## Si8Ge3Sn (P3m1): setting the strain normal to the plane by biaxial strain in the (0001) plane

Goal of this search: a strain normal to the plane of 0.635 % for Si8Ge3Sn (P3m1), with a tolerance of 0.100 %. The setting varied is biaxial strain in the (0001) plane. Calculations use MACE-MPA-0 in MACE 0.3.16. Only a limited set of settings is available. It consists of -2.4, -1.2, +1.2 and +2.4 %.

Run one is at +2.4 %. It yields -1.036 %.

Here the result is too low. It is known that a crystal that is stretched in a plane usually gets thinner across it. Following this, we try -1.2 %. It yields 0.571 %.

Close enough. The target of 0.635 % is reached, and the search ends after two runs.